Matching a set effective electron mass within crystals that contain antimony

Question: which of 9 crystals that contain antimony has an effective electron mass of 0.308 mₑ, within 0.010 mₑ? We calculate the effective electron mass with r2SCAN in VASP 6.6.1, one candidate at a time.

Known minimum direct gaps of the candidates, from earlier calculations:

```
candidate     structure  minimum direct gap (eV)
CsZnSb            P-6m2                     0.86
Ba2Ca2BiSbS        I4mm                     0.86
Hf2AlPt2Sb        I-42d                     1.15
MgSiSb2O8          Amm2                     1.78
Zn2Sn2SbAsP2         P1                     0.50
B5Sb2P3             R3m                     1.55
Al4InSb4P           I-4                     1.80
Ag3Bi2SbS6        P-3m1                     1.01
Al2SbAs            Pmm2                     1.29
```

Among crystals that contain antimony, a larger minimum direct gap has mostly gone with a larger effective electron mass in earlier results, so the search uses that.

First candidate: Ag3Bi2SbS6. Its effective electron mass comes out at 0.242 mₑ.

The result is below the target, so we move to a larger minimum direct gap. Al2SbAs has 1.29 eV and gives 0.235 mₑ.

That is further off, although the minimum direct gap of Al2SbAs pointed the other way. So the minimum direct gap is only a guide. The search continues. Since that is too low, we pick a crystal with a larger minimum direct gap, namely MgSiSb2O8 at 1.78 eV. It gives 0.338 mₑ.

A linear estimate puts the required minimum direct gap at about 1.64 eV. Among the remaining crystals B5Sb2P3, at 1.55 eV, is nearest. Its result is 0.314 mₑ.

This crystal meets the condition, and the search ends here.